At which strain along [111] under uniaxial stress does the transverse strain of Ba2ZrSnO6 (Fm-3m) come to 0.41 %, within 0.04 %? Runs with PBE in Quantum ESPRESSO 7.5 were made to find out. The set of settings was fixed in advance at -1.5, -0.75, +0.75 and +1.5 %, so runs could be made at these values only.

The run at -0.75 % came first and gave 0.19 %. Because a crystal that is stretched in one direction usually shrinks across it and the value so far was too low, the setting -1.5 % was tried next. It gave 0.38 %. The result fell within the tolerance, and no further runs were needed.